The Fermi velocity of ZnCuS2 (P3m1) is to be brought to 3.85 ×10⁵ m/s, within 0.02 ×10⁵ m/s, by adjusting the biaxial strain in the (0001) plane. All runs use WC in FLEUR. All calculations start from geometries previously relaxed with PBEsol. The admissible settings are limited to 0, +1, +2 and +3 %.

Starting at 0 %, the value obtained is 4.02 ×10⁵ m/s. An extreme setting was used for the first run, and the resulting value exceeded the target. The remaining settings all lie on one side of it. Of these, +1 % came next and gave 3.96 ×10⁵ m/s. A straight line through the last two runs reaches the target at about +2.8 %. The nearest available setting, +3 %, gives 3.68 ×10⁵ m/s. On a linear estimate from the last two runs, about +1.8 % is required. The run at +2 %, closest to this, gives 3.85 ×10⁵ m/s. The value is sufficiently close to the target of 3.85 ×10⁵ m/s, and the search is complete after four runs.